Matching a wanted band gap among crystals of space group P-3m1 that contain oxygen

The search covers 9 crystals of space group P-3m1 that contain oxygen. The goal is a band gap of 3.057 eV, within 0.090 eV. One by one, candidates get a BLYP calculation in SIESTA. The atom positions and cell shapes come from an earlier relaxation with PBEsol.

For each candidate, the table shows its known mean atomic mass.

| candidate | mean atomic mass (u) |
|---|---|
| Ba3SrNb2O9 | 55 |
| SrNb2Sn3O9 | 52 |
| SrNb2Pb3O9 | 69 |
| Mg2TiO4 | 23 |
| Mg2SnO4 | 33 |
| Mg2GeO4 | 26 |
| Mg2SiO4 | 20 |
| Sc2O3 | 28 |
| SrCa3Nb2O9 | 36 |

For crystals of space group P-3m1 that contain oxygen, earlier results point one way. When the mean atomic mass is higher, the band gap is mostly smaller. That helps decide which candidate to try.

1. For SrNb2Pb3O9, the first candidate, the band gap is 2.623 eV.
2. That falls short. Next is Ba3SrNb2O9, whose mean atomic mass is lower at 55 u. The calculation yields 2.976 eV.

The result is within the tolerance of the target value. This crystal is the answer.